The target is a longitudinal speed of sound of 4.791 km/s, within 0.200 km/s. The candidates are 14 crystals of space group F-43m. One candidate at a time is calculated with SevenNet-l3i5 in SevenNet 0.13.0.

The volume per atom of every candidate is known from earlier calculations. It is listed below.

| candidate | volume per atom (Å³) |
|---|---|
| CsRbTiCl6 | 31.46 |
| MgAl4CdO8 | 10.36 |
| TaCo4Mo | 12.39 |
| CaLiAlCu | 18.11 |
| MgGa4CdO8 | 11.41 |
| BaSrLiReO6 | 13.31 |
| ZnIn4CdO8 | 13.91 |
| BaSrTiSnO6 | 13.49 |
| CaLiAlAu | 18.99 |
| Sc4ZnCdO8 | 12.84 |
| MgIn4CdO8 | 13.93 |
| CsLiMoO4 | 22.51 |
| CsRbHfCl6 | 33.12 |
| BaSrTiNbO6 | 13.36 |

Earlier results for crystals of space group F-43m show a trend. Those with a larger volume per atom mostly have a lower longitudinal speed of sound. This guides the choice of candidate. The first candidate is Sc4ZnCdO8. Its longitudinal speed of sound comes out as 6.923 km/s. The target is lower. Hence CsLiMoO4 is tried, whose volume per atom is larger at 22.51 Å³. Its value is 3.836 km/s. The linear estimate from the last two results is a volume per atom of roughly 19.52 Å³. CaLiAlAu, with 18.99 Å³, is the closest of those left, and its result is 3.396 km/s. The step to CaLiAlAu went the wrong way. The rule of thumb does not always hold. The volume per atom is one factor among others. A result that is too low calls for a smaller volume per atom. The candidate BaSrTiNbO6 has 13.36 Å³. It yields 6.797 km/s. If the last two results are joined by a straight line, the target corresponds to a volume per atom of roughly 16.68 Å³. Among those not yet calculated, CaLiAlCu (18.11 Å³) is nearest, and the result is 4.756 km/s. This crystal is the one that was looked for.